Which of 11 films that contain lithium has an ionisation energy of 3.995 eV, within 0.100 eV? To find out, we calculate the ionisation energy of one candidate after another with PBE in GPAW 26.7.0. Earlier calculations provide the band gap for every candidate, as summarised below.

```
candidate       crystal structure                     film  band gap (eV)
Li2Te(111)           antifluorite                   11.3 Å          2.855
Li3PSe4(100)                I-42m                    8.9 Å          1.246
LiGaS2(11-20)                 R3m                    9.0 Å          1.913
BaLi2Si(100)                 Pmmn                    9.3 Å          0.423
Li3Bi(10-11)             P6_3/mmc                   11.2 Å          0.623
LiHF2(11-20)                 R-3m                    4.6 Å          7.177
LiZnSb(10-10)              P6_3mc                    7.7 Å          0.242
Li5I3Br2(110)                   –  11 Å, Br at the surface          3.261
LiMgH3(11-20)                 R3c                    5.0 Å          2.992
Li3PSe2S2(100)            P-42_1m                   15.4 Å          1.858
Li2PdH4(101)               I4/mmm                    7.4 Å          2.016
```

Among films that contain lithium, a larger band gap has mostly gone together with a higher ionisation energy in earlier results. The search uses this as a guide. We start with Li2Te(111), which gives 4.571 eV. This is too high, so a crystal with a smaller band gap is next: Li2PdH4(101), whose band gap is 2.016 eV. It gives 5.546 eV. Against expectation, the result for Li2PdH4(101) is further off. The band gap is only a rough guide, and the search proceeds. Since the value is too high, the next candidate is LiZnSb(10-10), with a smaller band gap of 0.242 eV. Its result is 3.937 eV. This crystal is the one sought, and the search ends with three runs in total.